We are given 15 crystals of four elements. We look for one whose transverse speed of sound equals 4.421 km/s to within 0.100 km/s. Each candidate is calculated separately with PET-MAD-S 1.6 in UPET 0.3.1. Before starting, we collect the mean nearest-neighbour distance of each candidate. These results come from earlier calculations and appear in the table below.

| candidate | structure | mean nearest-neighbour distance (Å) |
|---|---|---|
| ScAlGaN3 | Imm2 | 2.06 |
| Ti2NbVN4 | Cmmm | 2.10 |
| K3Li3AsP | R3m | 2.79 |
| GeSnTeSe | Cm | 2.78 |
| Sr2Ag2BiAs | P-6m2 | 2.95 |
| Y2Sc5GaN8 | P4/mmm | 2.22 |
| Ti2TaNbSi8 | Pm | 2.49 |
| TaNb4VN6 | P-62m | 2.20 |
| Al6GaSbAs6 | Cm | 2.47 |
| Al3GaInSb5 | Cm | 2.68 |
| ZrTiSi2Ge2 | F222 | 2.63 |
| Al2Ga3Sb3N2 | Imm2 | 2.16 |
| CsRbMg2F6 | P4/mmm | 2.22 |
| Cd12TeSeS10 | P1 | 2.56 |
| In4SbAs2P | P-42m | 2.63 |

For crystals of four elements, earlier results link the mean nearest-neighbour distance to the transverse speed of sound. A larger mean nearest-neighbour distance mostly comes with a lower transverse speed of sound. The search follows this trend. The search begins with In4SbAs2P, which gives 2.093 km/s. This is too low. So we choose a crystal with a smaller mean nearest-neighbour distance: Ti2NbVN4, with 2.10 Å. It gives 4.467 km/s. The value matches the target within the tolerance. This crystal is the one sought, found after two runs.